# Target volume per atom of Si9Sn (I-4m2): search over the strain along [001] under uniaxial stress

We search for the strain along [001] under uniaxial stress that gives Si9Sn (I-4m2) a volume per atom of 21.25 Å³ within 0.01 Å³. The volume per atom is calculated with PBEsol in VASP 6.6.1. Only the settings -1, -0.5, 0, +0.5 and +1 % are available for calculation.

Run 1 is at 0 % and gives 21.30 Å³. The search has so far given a value that is too high. We used the fact that stretching a crystal usually gives it more volume to choose the next setting. That setting is -1 %. The result is 21.21 Å³.

A linear estimate from the last two runs places the target near -0.56 %. The run at -0.5 %, the nearest available setting, gives 21.25 Å³. The target is met within the tolerance. The search ends with this run.